Search among crystals that contain cobalt for a given density of states near the Fermi level

Which of 8 crystals that contain cobalt has a density of states near the Fermi level of 1.090 states/eV per atom, within 0.040 states/eV per atom? Runs with PBE in GPAW test one candidate at a time. These calculations start from structures relaxed with another method, PBEsol. The table gives the known mean atomic mass of each candidate.

| candidate | structure | mean atomic mass (u) |
|---|---|---|
| CoNiOsSi6 | P3m1 | 52.93 |
| ZrTaCo4Si4 | C2/m | 62.02 |
| CoNiIrMo | Pmmm | 101.45 |
| CoPt | P4/mmm | 127.01 |
| Co2IrRu | P4/mmm | 102.79 |
| CoReSi2 | P2_1 | 75.33 |
| MnFe2Co | P3m1 | 56.39 |
| CoNi3Si4 | R3 | 43.42 |

Among crystals that contain cobalt, a higher mean atomic mass mostly goes with a higher density of states near the Fermi level, according to earlier results. We use this to choose the next candidate.

CoReSi2 is calculated first. The density of states near the Fermi level is 0.410 states/eV per atom. The last result is too low, so the search moves to a higher mean atomic mass. Co2IrRu (102.79 u) gives 1.242 states/eV per atom. A straight line through the last two results puts the target at a mean atomic mass of about 97.77 u. Of the candidates left, CoNiIrMo comes nearest with 101.45 u, and it gives 1.074 states/eV per atom. It matches 1.090 states/eV per atom within the tolerance. The search ends with this crystal.